Selecting from crystals of three elements by density

The question is which of 13 crystals of three elements comes within 0.2 g/cm³ of a density of 4.4 g/cm³. Calculations with PBE in VASP 6.6.1 check one candidate at a time.

The following list shows the mean atomic mass, known for all candidates.

```
candidate	structure	mean atomic mass (u)
RbAl2W3	Immm	115
GeSn5Se6	P4/mmm	95
RbNa3Te2	R-3m	68
ZnBrF5	P4/mmm	34
HfGa2As2	P6/mmm	94
Zr2AlN3	P6_3mc	42
HfWS4	P-6m2	82
Zr3AlN3	P1	49
Al3WB2	Cm	48
Al3BP2	P-6m2	26
Ti2BN	P6/mmm	30
Ga3As2P	P3m1	65
Be4CN	Cmmm	10
```

For crystals of three elements, earlier results link a higher mean atomic mass to a higher density in most cases. The search uses this to pick candidates.

1. The search begins with Ga3As2P, whose density is 4.7 g/cm³.
2. That is too high, so the next candidate has a lower mean atomic mass: Zr3AlN3, at 49 u. It gives 6.2 g/cm³.
3. Against the rule of thumb, Zr3AlN3 lands further from the target. The mean atomic mass is clearly not the only factor. Since the value is too high, we choose Al3BP2, whose mean atomic mass is lower at 26 u. Its result is 1.7 g/cm³.
4. By a straight line through the last two results, the target lies near a mean atomic mass of 40 u. Closest among those left is Zr2AlN3 with 42 u, and it gives 5.0 g/cm³.
5. A linear estimate points to a mean atomic mass of roughly 39 u. The closest remaining candidate is ZnBrF5, with 34 u. It yields 4.9 g/cm³.
6. Since the value is too high, we choose Ti2BN, whose mean atomic mass is lower at 30 u. Its result is 4.5 g/cm³.

This is the crystal sought. The search takes six runs in all.